Calculations with PET-OMat-S in UPET were used to establish the biaxial strain in the (0001) plane at which Co2Ni2Cu (R-3m) attained a mean nearest-neighbour distance of 2.466 Å, with a tolerance of 0.002 Å. The grid of settings comprised -3, -1.5, 0, +1.5 and +3 % only.

The initial setting was 0 %, giving 2.461 Å. Because stretching a crystal usually moves its atoms apart, and the result up to that point was too low, +3 % was chosen next. It gave 2.470 Å.

A straight line through the last two runs reached the target at about +1.7 %. The nearest available setting was +1.5 %, which gave 2.466 Å. This agreed with the target of 2.466 Å within the tolerance, and no more runs were needed after three runs.